## Finding the thickness of a hydrogen-capped film with (10-10) faces at which SiC (wurtzite) reaches a target electron affinity

The question addressed here is the thickness of a hydrogen-capped film with (10-10) faces needed for the electron affinity of SiC (wurtzite) to reach 2.441 eV within 0.030 eV. It is answered by PBE calculations run in Quantum ESPRESSO 7.5. Calculations are available only at 5.4, 10.7, 16.1 and 21.4 Å.

The search starts at 10.7 Å, where the result is 2.184 eV. The value falls short of the target, but one run alone does not reveal the direction to go. A second run at 21.4 Å gives 2.455 eV. This satisfies the tolerance around the target 2.441 eV, and the search concludes after two runs.